# Share of Ag replaced by Zn as a means of setting the density of YAg (CsCl type)

The aim here is to find the share of Ag replaced by Zn for which YAg (CsCl type) has a density of 5.9 g/cm³, within 0.1 g/cm³, using PET-OMAD-S calculations in UPET. Runs are limited to 0, 33.3, 66.7 and 100 %, and no intermediate settings are available.

A first calculation is made at 0 % and gives 7.1 g/cm³.

At the extreme setting used first, the value was too high. Settings on one side are therefore the only ones left, and 66.7 % was tried next. It gave 6.3 g/cm³.

The change was in the right direction but too small, so we move further to 100 % and obtain 5.9 g/cm³.

This agrees with the target of 5.9 g/cm³ within the tolerance, and the search ends after three runs.